Searching crystals of two elements for a target density

The task is to find, among 14 crystals of two elements, one with a density of 6.275 g/cm³, to within 0.200 g/cm³. Each candidate is calculated separately with PBE+D3(BJ) in CP2K.

The table below lists each candidate with its mean atomic mass, which is known in advance.

```
candidate        mean atomic mass (u)
CsF (rock salt)                 75.95
SiO2 (Pna2_1)                   20.03
Ca2Si (Pnma)                    36.08
BP (R-3m)                       20.89
Al3Ag (C2/m)                    47.20
BP (WC type)                    20.89
Se2S (C2)                       63.33
CaGa (Cmcm)                     54.90
InN (NiAs type)                 64.41
CeO2 (rutile)                   57.37
ZnTe (P6_422)                   96.49
Bi2Se3 (R-3m)                  130.97
MgS2 (R-3m)                     29.48
Bi3Sb5 (Cm)                    154.47
```

To choose among the candidates, we use what earlier results for crystals of two elements show: a higher mean atomic mass mostly comes with a higher density.

We begin with MgS2. Its density comes out as 2.374 g/cm³.

That is too low, so the next candidate has a higher mean atomic mass: ZnTe, with 96.49 u. It gives 6.263 g/cm³.

With this result the search is complete, and this is the crystal that was looked for.